## Band gap of crystals of space group I4/mmm: search for a target value

The search looks among 9 crystals of space group I4/mmm for one with a band gap of 1.192 eV, within 0.010 eV. Candidates are calculated one by one with HSE06+D3(BJ)-ATM in the unnamed plane-wave code. Before these calculations, all structures had been relaxed with PBE. The table lists the known mean atomic mass of every candidate.

<table>
<tr><th>candidate</th><th>mean atomic mass (u)</th></tr>
<tr><td>LiAuO</td><td>73</td></tr>
<tr><td>Sc3In2N5</td><td>43</td></tr>
<tr><td>Sc3Al2N5</td><td>26</td></tr>
<tr><td>Sc4AlN5</td><td>28</td></tr>
<tr><td>Y2Sc3N5</td><td>38</td></tr>
<tr><td>Sc4GaN5</td><td>32</td></tr>
<tr><td>Sc3Ga2N5</td><td>34</td></tr>
<tr><td>YSc4N5</td><td>34</td></tr>
<tr><td>Sc4InN5</td><td>36</td></tr>
</table>

For crystals of space group I4/mmm, earlier results link the mean atomic mass to the band gap: where the mean atomic mass is higher, the band gap is mostly larger. The choice of candidates follows this. A first calculation for Sc3In2N5 yields 1.380 eV. Too high, so the search moves to a lower mean atomic mass. Sc3Ga2N5, with 34 u, gives 1.310 eV. Since the value is above the target, Sc4AlN5 is chosen for its lower mean atomic mass of 28 u. Its result is 1.074 eV. A straight line through the last two results puts the target at a mean atomic mass of about 31 u. Sc4GaN5 comes nearest among those left, at 32 u, and gives 1.191 eV. The crystal matches the target of 1.192 eV. The search ends after four runs.